**Finding a crystal with a given density among crystals that contain nickel**

Here we search 14 crystals that contain nickel for one whose density comes to 6.3 g/cm³ within 0.2 g/cm³. Calculations with PBE in Quantum ESPRESSO are run for one candidate at a time.

For each candidate we already know the mean atomic mass, as the following table shows.

```
candidate,mean atomic mass (u)
HfAlNi6 (P4/mmm),69.7
Fe3Co2NiSn6 (Cmmm),88.0
NiWSi4 (C2/m),59.1
FeNi2Pt (P-6m2),92.1
NiPt (P4/mmm),126.9
Ni7Si4 (P-6m2),47.6
Ti2Ni3PtSi2 (Pm),65.4
In7Ni4Sb (R3m),96.7
FeNiO2 (P4/mmm),36.6
Ni2W2CS (Pmn2_1),88.2
Co3Ni2Ru (P-3m1),65.9
Ni3Ge (Cu3Au type),62.2
FeCoNi2 (Heusler),58.0
Al4Ni3 (C2/m),40.6
```

To choose among the candidates, we relied on a trend seen in earlier results for crystals that contain nickel: a higher mean atomic mass mostly goes with a higher density.

1. We begin the search with Co3Ni2Ru and obtain a density of 9.5 g/cm³.
2. That is too high. The next candidate should have a lower mean atomic mass, so we choose FeNiO2, with 36.6 u, and obtain 6.2 g/cm³.

This crystal fulfils the target of 6.3 g/cm³. It is the one we were looking for, found after two runs.